### Screening crystals of space group P-43m that contain arsenic for a set value of longitudinal speed of sound

This report tracks a search among 14 crystals of space group P-43m that contain arsenic for a longitudinal speed of sound of 6.523 km/s within 0.200 km/s, using PET-OMAD-S in UPET, one candidate per run. Earlier calculations have already provided the volume per atom of every candidate:

```
candidate	volume per atom (Å³)
GaAl3As4	22.88
Mg4Ag4SbAs3	20.56
Ga4SbAs3	24.11
Li4MgZn3As4	17.56
Li4Zn4As3P	16.49
Ga4As3P	22.02
In4AsP3	26.09
AlIn3As4	26.80
AlB3As4	15.89
B4AsN3	7.70
InB3As4	16.98
B4As3N	11.45
Li4Zn3CdAs4	17.74
Cu3AsSe4	20.97
```

In earlier results for crystals of space group P-43m that contain arsenic, the longitudinal speed of sound is mostly lower where the volume per atom is larger. This is used to pick candidates.

Starting with Li4Zn3CdAs4, we obtain a longitudinal speed of sound of 4.651 km/s. The result is below the target, so the next candidate has a smaller volume per atom. B4As3N, at 11.45 Å³, gives 8.315 km/s. Linear estimate from the last two results: volume per atom about 14.53 Å³. Nearest remaining: AlB3As4, with 15.89 Å³, giving 6.574 km/s. With the target, 6.523 km/s, met, this is the crystal sought. The search ends after three runs.